For CsAu (CsCl type), the share of Cs replaced by K giving a density of 6.76 g/cm³, within 0.03 g/cm³, is located through MS2 calculations in VASP 6.6.1. Permitted settings for the runs are 0, 25, 50, 75 and 100 %. Intermediate values are not available.

Run 1 is at 75 %: 6.61 g/cm³. The first value was too low. A run at 100 %, made to find the direction, gives 6.48 g/cm³. From a straight line through the last two points, the target lies near 46 %. At 50 %, the nearest setting, the result is 6.76 g/cm³. This is close enough to 6.76 g/cm³. The search is complete.